Here the aim was a band gap of 7.611 eV, within 0.200 eV, among 11 crystals that contain yttrium. Each candidate was calculated in turn at the MS2 level in GPAW. The crystal structures used here had previously been relaxed with r2SCAN.

Each candidate's mean atomic mass, known in advance, appears in the table below.

```
candidate      structure  mean atomic mass (u)
YAlO3                R32                    33
LuYSi2O7              C2                    39
Y3TlP4             Pm-3m                    74
YScNb2O8              P2                    37
Y3AlP4             Pm-3m                    52
Cs2Y2Hg2Se3S3         Cm                    98
LaYSc2O6           P-3m1                    41
YAl3F12            Im-3m                    25
Na3YBr6            Fm-3m                    64
YScSi2O7              C2                    27
Y3InN4              Cmmm                    55
```

Guided by earlier results for crystals that contain yttrium, candidates were chosen on the basis that a higher mean atomic mass mostly goes with a smaller band gap among them.

With Y3TlP4 as the first candidate, the band gap is 0.000 eV. Next, YScSi2O7 was chosen for its lower mean atomic mass of 27 u, since the previous value was too low. It yields 5.204 eV. With the value below the target, we turned to YAl3F12, whose mean atomic mass is lower at 25 u, giving 7.647 eV. Accordingly, this is the crystal being sought, found after three runs.